For Mg2CdAg (Heusler), the goal is a density of 5.96 g/cm³ within 0.01 g/cm³, and the strain along [111] under uniaxial stress that gives it is sought through PBEsol calculations in GPAW. The available settings were limited to -2, -1, 0, +1 and +2 %.

The first run, at 0 %, gives 5.92 g/cm³. With the value too low, the choice of the next setting follows from the fact that stretching a crystal usually lowers its density. It is −1 %, with a result of 5.96 g/cm³. Here the target of 5.96 g/cm³ is met within the tolerance, after two runs in total.